The task here is to find the share of Ti replaced by La that brings the lattice parameter a of TiO2 (rutile) to 4.6612 Å, with a tolerance of 0.0200 Å. The answer comes from calculations with r2SCAN+rVV10 using the unnamed code. Calculations are available only at the following settings: 0, 6.25, 12.5 and 25 %.

Our starting point is 6.25 %, which gives 4.6263 Å. This is too low, and a single run does not show which way to go. So a second run is made at 25 %. It gives 4.9173 Å. The results at 6.25 % and 25 % enclose the target. We therefore run at 12.5 %, in between, and get 4.7176 Å. The target of 4.6612 Å lies between the results for 6.25 % and 12.5 %, which are neighbouring settings, but neither result is within the tolerance. The closer of the two is 6.25 %, at 4.6263 Å. A straight line between the two results reaches the target at about 8.6 %.

To summarize, the table that follows gives each run in turn, in the order in which they were made.

| share replaced (%) | a (Å) |
|---|---|
| 6.25 | 4.6263 |
| 25 | 4.9173 |
| 12.5 | 4.7176 |